### Searching crystals that contain tin for a target volume per atom

Which of these 12 crystals that contain tin has a volume per atom of 14.14 Å³, to within 0.60 Å³? We find out by calculating candidates one after another with MACE-MPA-0 in MACE 0.3.16. The table gives the mean atomic mass of each candidate, which is known in advance.

| candidate | structure | mean atomic mass (u) |
|---|---|---|
| Ag2PdSn | Pmm2 | 110.2 |
| Hf4Cd3SnO12 | Im-3 | 68.1 |
| KInSn2O6 | P4/mmm | 48.7 |
| HfSnSe4 | Imma | 102.2 |
| AuPdSn2 | P-3m1 | 135.2 |
| ScCuSn2O6 | Pmm2 | 44.2 |
| Si3GeSn2 | Imm2 | 65.7 |
| Ti2SnPb3O9 | P4/mmm | 65.3 |
| Sr3Ti2SnO9 | Cmmm | 41.4 |
| Si2SnN4 | Pm | 33.0 |
| Ba2Sn2SO5 | Pmmm | 62.4 |
| Rb2SnBr6 | Fm-3m | 85.5 |

Within crystals that contain tin, the volume per atom is mostly larger when the mean atomic mass is higher, based on earlier results. We lean on that here.

We start with Sr3Ti2SnO9. Its volume per atom is 12.75 Å³. The result is below target, so a higher mean atomic mass is called for. KInSn2O6 has 48.7 u and comes out at 13.49 Å³. From the last two runs, a linear estimate suggests a mean atomic mass near 55.1 u. Ba2Sn2SO5 is closest among the rest at 62.4 u, and it comes out at 16.72 Å³. Closing note on this search. The results so far, read together with the guiding rule, put the mean atomic mass of the wanted crystal between 48.7 u and 62.4 u. Among the candidates not yet tried, none has a mean atomic mass in that range. Nearest so far: 13.49 Å³, for KInSn2O6.